Calculations with mTASK in VASP 6.6.1 are made one candidate at a time to find which of 15 crystals of two elements has a band gap of 9.910 eV, within 0.100 eV. The calculations used structures previously relaxed with r2SCAN+D3(BJ). The table below gives the known mean atomic mass of each candidate.

| candidate | structure | mean atomic mass (u) |
|---|---|---|
| HgS | Pnma | 116 |
| NiSe2 | P6_3mc | 72 |
| Te2C | Pnma | 89 |
| MoSe2 | P6_3/mmc | 85 |
| CO2 | Pnma | 15 |
| Se2C | Pnma | 57 |
| NiO2 | P6_3mc | 30 |
| SnS2 | CdI2 type | 61 |
| BTe | R-3m | 69 |
| SnO | Pmn2_1 | 67 |
| BSe | R-3m | 45 |
| SnS2 | R-3m | 61 |
| SnF4 | C2/c | 39 |
| CS2 | Pnma | 25 |
| GaSe | P6_3/mmc | 74 |

The choice of candidates follows a trend seen in earlier results for crystals of two elements, where a higher mean atomic mass mostly goes with a smaller band gap.

The first candidate is SnO, with a calculated band gap of 2.412 eV. The result is too low. The next candidate, CO2, has a lower mean atomic mass (15 u) and gives 9.923 eV. At 9.923 eV, the result for CO2 meets the target. In total, two runs were made.